The question is which of 13 crystals of space group R3m has a band gap of 0.736 eV, to within 0.100 eV. We answer it with AM05 calculations in Quantum ESPRESSO, one candidate at a time. The structures come from a prior relaxation with r2SCAN. The table collects the mean atomic mass of the candidates, which we know before starting.

| candidate | mean atomic mass (u) |
|---|---|
| HfNbSiC | 77.87 |
| Sc2GaIn2N5 | 45.93 |
| Al3Ga2As3P2 | 50.71 |
| FeNi2Pd | 69.91 |
| BaTiO3 | 46.64 |
| Ti2Ta2NbC5 | 61.06 |
| YSc2Ga2N5 | 38.83 |
| RbIO3 | 52.07 |
| Ti3Mo2C2N3 | 40.15 |
| Al3In2As3P2 | 59.73 |
| LiCNO | 12.24 |
| AlIn4Sb2As3 | 95.45 |
| LaY | 113.91 |

In earlier results for crystals of space group R3m, the band gap is mostly smaller where the mean atomic mass is higher. This guides which candidate we examine next.

1. The search begins with Ti2Ta2NbC5, which yields 0.000 eV.
2. The value falls short of the target, and we choose Sc2GaIn2N5, whose mean atomic mass is lower at 45.93 u. It gives 0.924 eV.
3. The straight line through the last two results meets the target at a mean atomic mass of about 49.01 u, so Al3Ga2As3P2, with 50.71 u, comes next. It gives 1.246 eV.
4. Here Al3Ga2As3P2 breaks the expected trend, ending further from the target, and mean atomic mass therefore cannot decide alone. The search continues. Since the result is too high, the next candidate has a higher mean atomic mass. For Al3In2As3P2 (59.73 u), we obtain 0.814 eV.

This crystal meets the requirement, and no further candidates need checking.